For CdTe (wurtzite), the aim was to find the pressure at which the mean nearest-neighbour distance came to 2.803 Å, to within 0.006 Å. This was done by calculations with PET-MAD-S 1.6, using UPET 0.3.1. No settings other than 0, 1.5, 3, 4.5 and 6 GPa could be used for the runs.

The first run, at 0 GPa, gave 2.839 Å. Because pressure usually brings the atoms closer together, and the value up to this point was too high, 3 GPa was taken as the next setting. It yielded 2.775 Å. A straight line through the last two runs reached the target at about 1.7 GPa. The nearest available setting was 1.5 GPa, which gave 2.805 Å. The result was therefore close enough to the target of 2.803 Å, and no further runs were made.